The task: find the thickness of a film with (10-10) faces that gives AlAgO2 (P6_3/mmc) a minimum direct gap of 4.81 eV, within 0.03 eV. We calculate with HISS in the unnamed code. We take the structures as relaxed with HSE06. Only a fixed set of settings is available: 5, 7.5, 10 and 12.5 Å.

We start at 12.5 Å. The result is 4.15 eV. With the first run placed at the extreme end of the range and its result too low, the search could only move in one direction. 7.5 Å was therefore tried next, giving 4.41 eV. The direction is right, the step too short. At 5 Å the result is 4.82 eV. That is close enough to 4.81 eV, and we stop here after three runs.

The table lists every run above in the order it was made.

| thickness (Å) | minimum direct gap (eV) |
|---|---|
| 12.5 | 4.15 |
| 7.5 | 4.41 |
| 5 | 4.82 |